The pressure required for a target density in NaZnHCl2 (Pmmm)

To locate the pressure that brings the density of NaZnHCl2 (Pmmm) to 3.34 g/cm³ (tolerance 0.05 g/cm³), we carried out a series of PET-OMat-S calculations with UPET 0.3.1. Calculations are available only at the following settings: 0, 5, 10, 15 and 20 GPa.

The first run, at 20 GPa, gives 3.97 g/cm³. Because pressure raises the density, a value that is too high indicates on which side the target lies. The next run was therefore made at 15 GPa and yielded 3.79 g/cm³. The value approached the target but did not reach it. A run further along, at 10 GPa, gives 3.58 g/cm³. From a linear estimate based on the last two runs, the target should be reached near 4.3 GPa. The run at 5 GPa, the nearest available setting, gives 3.33 g/cm³. The result is within the tolerance, so no further runs were required.

The complete set of runs is given in the following table, ordered as they were performed.

| pressure (GPa) | density (g/cm³) |
|---|---|
| 20 | 3.97 |
| 15 | 3.79 |
| 10 | 3.58 |
| 5 | 3.33 |